Exercise: which of 9 crystals of space group R3m has a minimum direct gap of 0.41 eV, within 0.08 eV? The minimum direct gap is calculated one candidate at a time with GLLB-SC in GPAW. Before the calculations, each structure was relaxed using PBE+D3(BJ).

For all candidates, the mean atomic mass is available beforehand:

| candidate | mean atomic mass (u) |
|---|---|
| ScBiTeSe2 | 107.90 |
| Ga2SeS | 62.62 |
| MoS2 | 53.36 |
| BiSbTe2Se | 132.98 |
| CaMgPI | 55.56 |
| YBiTe3 | 136.14 |
| BiSbS3 | 85.38 |
| InS | 73.44 |
| Sb2TeSe2 | 105.81 |

In earlier results for crystals of space group R3m, crystals with a higher mean atomic mass mostly have a smaller minimum direct gap. This rule, which applies to crystals of space group R3m, directs the search. Start with MoS2. The result is 2.08 eV. The result exceeds the target. We therefore choose Sb2TeSe2, whose mean atomic mass is higher (105.81 u), and obtain 0.46 eV. This is the required crystal. The search took two runs.